For Ga3AsP2 (P3m1), where does the c-axis lattice thermal conductivity at 300 K hit 29.63 W/(m K), to within 0.05 W/(m K), as we vary the biaxial strain in the (0001) plane? We find out with PET-OMAD-S in UPET. Now, runs can be done at -2.25, -1.5, -0.75 and 0 %, but not at any other setting.

First we try 0 %. That gives 28.94 W/(m K). An extreme setting was tried first, and its value is too low. The search therefore moves to the remaining side, starting with −1.5 %, which yields 29.80 W/(m K). So the target lies between the results at −1.5 % and 0 %, and the next run goes at −0.75 %, in between. It gives 29.63 W/(m K). That is within the tolerance of the target, so the search stops here.

Putting it all in one place, the table shows the runs from above in the same order as they were carried out.

| strain (%) | c-axis lattice thermal conductivity at 300 K (W/(m K)) |
|---|---|
| 0 | 28.94 |
| −1.5 | 29.80 |
| −0.75 | 29.63 |